## A screen of crystals of two elements for a given shear modulus

We look for a shear modulus of 56.37 GPa, within 2.00 GPa, among 11 crystals of two elements. Each candidate is calculated separately. The method is PET-MAD-S 1.6, the program UPET.

We already have the volume per atom for all candidates from earlier calculations. They are listed below.

| candidate | volume per atom (Å³) |
|---|---|
| Si5Sn7 (Pm) | 28.160 |
| Nb2C (CdI2 type) | 14.178 |
| MoO3 (ReO3 type) | 13.626 |
| Si2C (P-3m1) | 13.111 |
| Al7Ru (Cmmm) | 14.856 |
| Ga3Te4 (Fd-3m) | 29.009 |
| AlP (zinc blende) | 20.524 |
| BeSe (wurtzite) | 17.257 |
| RuAs4 (P2_1/c) | 18.918 |
| ZnPt (P4/mmm) | 14.159 |
| NbAs (I4_1md) | 17.556 |

For crystals of two elements, earlier results link volume per atom and shear modulus. Where the volume per atom is larger, the shear modulus is mostly lower. This helps us pick candidates.

1. The first candidate is MoO3. Its shear modulus comes out as 109.25 GPa.
2. The result is too high. A crystal with a larger volume per atom should help. We choose Si5Sn7, at 28.160 Å³, and get 29.12 GPa.
3. The result is too low. A crystal with a smaller volume per atom should help. We choose AlP, at 20.524 Å³, and get 47.76 GPa.
4. Linear estimate puts the volume per atom at about 16.997 Å³, so BeSe (17.257 Å³) is next. It gives 53.01 GPa.
5. The straight line through the last two results reaches the target at a volume per atom of about 15.166 Å³, and Al7Ru (14.856 Å³) is closest among those left. It gives 55.48 GPa.

This is the crystal we want. It took five runs to find it.